To find the pressure that brings the mean nearest-neighbour distance of WS2 (P6_3/mmc) to 2.397 Å within 0.001 Å, runs with r2SCAN+D3(BJ) in VASP 6.6.1 are made at several settings. Runs could be performed at 0, 2, 4 and 6 GPa and at no other settings.

The first run, at 0 GPa, gives 2.405 Å. Here the value was too high, and pressure usually brings the atoms closer together. The next setting chosen on that basis was 4 GPa, giving 2.393 Å. On a straight line through the two latest results, the target falls at about 2.7 GPa, and the run at 2 GPa, the nearest available setting, gives 2.399 Å. The search therefore ends without a match. Its closest result is 2.399 Å, obtained with 2 GPa. The target of 2.397 Å lies between the results for 2 GPa and 4 GPa, and a straight line through them would reach it at roughly 2.7 GPa.

In the table that follows, the runs discussed above are given in chronological order.

| pressure (GPa) | mean nearest-neighbour distance (Å) |
|---|---|
| 0 | 2.405 |
| 4 | 2.393 |
| 2 | 2.399 |